The question is at what pressure the density of SrAs2O6 (P-31m) equals 4.918 g/cm³, give or take 0.020 g/cm³. Each run is a PET-OMat-S calculation in UPET. Keep in mind that runs are restricted to 0, 2, 4 and 8 GPa.

Run one is at 0 GPa and yields 4.739 g/cm³. We are too low at the moment. Since pressure raises the density, 4 GPa is the sensible next step. It comes out at 4.912 g/cm³. That is within the tolerance, so the search stops here.